# A target effective electron mass among crystals of 5 elements

Among 9 crystals of 5 elements, we look for one with an effective electron mass of 0.802 mₑ, to within 0.040 mₑ. Each candidate is calculated in turn, with RPBE in SIESTA 5.4.2.

We start from known values. Earlier calculations give the following band gaps:

```json
[
  {"candidate": "ZnBe2Cd3Se5S", "structure": "P3m1", "band gap (eV)": 0.8},
  {"candidate": "LiZrHfBiO6", "structure": "I-4", "band gap (eV)": 2.0},
  {"candidate": "ZnBe3TeSe2S", "structure": "Cm", "band gap (eV)": 1.9},
  {"candidate": "BaSrHfTiO6", "structure": "F-43m", "band gap (eV)": 2.4},
  {"candidate": "LiYZrHfO6", "structure": "I-4", "band gap (eV)": 3.9},
  {"candidate": "ZnCd3Sn2Se5S", "structure": "P3m1", "band gap (eV)": 0.6},
  {"candidate": "CsScWMoO8", "structure": "P3m1", "band gap (eV)": 3.6},
  {"candidate": "SrMgHfTiO6", "structure": "Pmmm", "band gap (eV)": 2.1},
  {"candidate": "Sr3ZrHfTiO9", "structure": "Amm2", "band gap (eV)": 2.5}
]
```

The choice is guided by earlier results for crystals of 5 elements, in which those with a larger band gap mostly have a larger effective electron mass. Starting with BaSrHfTiO6, we get 0.684 mₑ. Since the result is below the target, we pick Sr3ZrHfTiO9, with a larger band gap of 2.5 eV. Result: 0.787 mₑ. This crystal meets the target, and we stop after two runs.